Among 11 crystals that contain thallium, which one has an elastic constant C33 of 31.83 GPa, within 4.00 GPa? We calculate the elastic constant C33 one candidate at a time with r2SCAN in VASP.

Here is the mean nearest-neighbour distance for each candidate, taken from earlier calculations:

```
candidate  structure  mean nearest-neighbour distance (Å)
LaTlTe2         R-3m                                3.312
TlAgS2         I-42d                                2.548
KTlBr2         P-3m1                                3.315
AlTlSb2        P-4m2                                2.743
GaTlSb2        P-4m2                                2.736
AlTlAsP         P3m1                                2.494
LaTlSe2         R-3m                                3.111
LuTlSe2         R-3m                                2.948
TlAgO2          R-3m                                2.122
KTlI2          P-3m1                                3.544
TlCuS2         P-4m2                                2.376
```

For crystals that contain thallium, earlier results show that the mean nearest-neighbour distance and the elastic constant C33 mostly move in opposite directions, with a larger mean nearest-neighbour distance going along with a lower elastic constant C33, and that guides the search.

We start with GaTlSb2, and its elastic constant C33 comes out as 66.83 GPa.

The value lies above the target. A crystal with a larger mean nearest-neighbour distance should help, so LuTlSe2 (2.948 Å) is next, giving 76.96 GPa.

For LuTlSe2 the rule of thumb fails, and the result drifts away from the target. So the mean nearest-neighbour distance isn't everything, and we carry on. We're above the target, so we pick LaTlTe2, whose mean nearest-neighbour distance of 3.312 Å is larger. That gives 45.52 GPa.

The linear estimate from the last two results is a mean nearest-neighbour distance of about 3.470 Å. Of those left, KTlI2 is nearest, with 3.544 Å, and it comes out at 22.82 GPa.

Drawing a straight line through the last two points, the target should sit near a mean nearest-neighbour distance of 3.452 Å. The closest remaining candidate is KTlBr2, at 3.315 Å, which gives 30.57 GPa.

With that result, close to 31.83 GPa, this crystal is the one the search was looking for.